**Finding the pressure that gives Cs2AgBiBr6 (Fm-3m) the wanted volume per atom**

We look for the pressure that brings the volume per atom of Cs2AgBiBr6 (Fm-3m) to 34.445 Å³, to within 0.300 Å³, calculating with MS2 in VASP 6.6.1. The settings available for the runs were 0, 1.5, 3 and 6 GPa, and no others.

The search begins at 6 GPa, with a result of 30.918 Å³. The value so far is too low. Since pressure lowers the volume per atom, the next setting should lie on the side that corrects this, so we try 1.5 GPa, which gives 34.347 Å³. That is close enough to the target of 34.445 Å³, and the search stops after two runs.